**Finding the biaxial strain in the (001) plane at which AlInAs2 (P-4m2) reaches a given density**

I looked for the biaxial strain in the (001) plane at which the density of AlInAs2 (P-4m2) comes to 4.742 g/cm³, within 0.004 g/cm³, using PBEsol in Quantum ESPRESSO 7.5. Runs are possible only at 0, +0.75, +1.5 and +2.25 %.

I started at +1.5 %, which gives 4.713 g/cm³. The value so far is too low. Since stretching a crystal usually lowers its density, the next run was +0.75 %, which gave 4.743 g/cm³. The result is within the tolerance. The search is finished after two runs.